**Matching a required volume per atom within a set of crystals that contain titanium**

Out of 11 crystals that contain titanium, the search looks for one with a volume per atom of 15.4 Å³ ± 0.1 Å³. Each candidate is calculated in turn with r2SCAN in GPAW.

The mean atomic mass, known for all candidates, is given in the table below.

| candidate | mean atomic mass (u) |
|---|---|
| Ti2WGe6 (C222) | 79.48 |
| ZrTi2Pb3O9 (Pmm2) | 63.50 |
| TiAlCo4 (F-43m) | 51.76 |
| Ti3Co3Si2Ge (P-6) | 49.91 |
| Ti6Nb2Si7Ge (Pmmm) | 46.39 |
| TiRuO3 (R3c) | 39.39 |
| TiNiGe (Pnma) | 59.73 |
| Ba3Ti2TaO9 (P4/mmm) | 55.51 |
| HfTi2TaSi8 (Pm) | 56.65 |
| TiTaSi2 (Cmmm) | 71.25 |
| ZrTiPb2O6 (R3m) | 64.95 |

Earlier results for crystals that contain titanium show that those with a higher mean atomic mass mostly have a larger volume per atom. This guides the choice of the next candidate.

The first candidate is Ti3Co3Si2Ge, with a volume per atom of 13.0 Å³. This result is too low. A crystal with a higher mean atomic mass is therefore next. This is ZrTi2Pb3O9, with a mean atomic mass of 63.50 u. It gives 13.6 Å³. Since the result is below target, TiTaSi2 is chosen for its higher mean atomic mass of 71.25 u. It gives 15.2 Å³. Too low, so the search moves to a higher mean atomic mass. Ti2WGe6, with 79.48 u, gives 15.4 Å³. With this result the target of 15.4 Å³ is met within the tolerance, and this crystal is therefore the answer.